**Screening crystals of space group F-43m that contain ruthenium for a target lattice parameter a**

Which of 10 crystals of space group F-43m that contain ruthenium has a lattice parameter a of 5.76 Å, within 0.02 Å? The candidates are calculated one by one with PBEsol in Quantum ESPRESSO. The table below lists the candidates together with their mean atomic masses, which are already known.

| candidate | mean atomic mass (u) |
|---|---|
| HfAl2Ru | 83.38 |
| Li2AlRu | 35.48 |
| TiCoNiRu | 66.64 |
| HfInIrRu | 146.65 |
| AlCoNiRu | 61.42 |
| HfCoNiRu | 99.30 |
| TiNiRuW | 97.87 |
| HfTlIrRu | 169.04 |
| AlCu2Ru | 63.79 |
| ZnCoRuGe | 74.50 |

For crystals of space group F-43m that contain ruthenium, earlier results indicate that the lattice parameter a is mostly larger where the mean atomic mass is higher. The choice of the next candidate follows this.

1. For ZnCoRuGe, the first candidate, the calculated lattice parameter a is 5.81 Å.
2. Since the value is too high, a candidate with a lower mean atomic mass follows, namely TiCoNiRu with 66.64 u. The calculation gives 5.84 Å.
3. The result for TiCoNiRu does not follow the rule of thumb, as it moved away from the target. The mean atomic mass is therefore not all that matters, and the search is continued. With the value too high, AlCoNiRu is chosen next for its lower mean atomic mass of 61.42 u. Its result is 5.75 Å.

The result matches the target of 5.76 Å, so this is the crystal that was looked for.